This search goes through 10 crystals that contain fluorine for a band gap of 10.4 eV, within 0.2 eV. PBE0@PBE calculations in GPAW treat one candidate at a time. The crystal structures were relaxed beforehand with PBE. The mean atomic mass of each candidate is already known:

```
candidate          mean atomic mass (u)
Tl3BrF2 (P-6m2)                  121.84
BaClF (P4/nmm)                    63.93
CaLiInF6 (P-31c)                  30.65
CdF2 (Pnma)                       50.14
BaF2 (Pnma)                       58.44
SrClF (P4/nmm)                    47.36
KSrCO3F (P-6m2)                   29.39
Cs4PdPtF12 (R-3m)                 58.95
CaF2 (Pnma)                       26.02
SrF2 (Pnma)                       41.87
```

The choice is guided by earlier results for crystals that contain fluorine: where the mean atomic mass is higher, the band gap is mostly smaller.

1. First: BaClF. Result: 7.6 eV.
2. The result falls short of the target, so a crystal with a lower mean atomic mass follows. CaLiInF6, with 30.65 u, gives 8.5 eV.
3. Too low. Next comes CaF2, with a lower mean atomic mass of 26.02 u. Result: 10.4 eV.

This is the crystal that was looked for, so the search ends.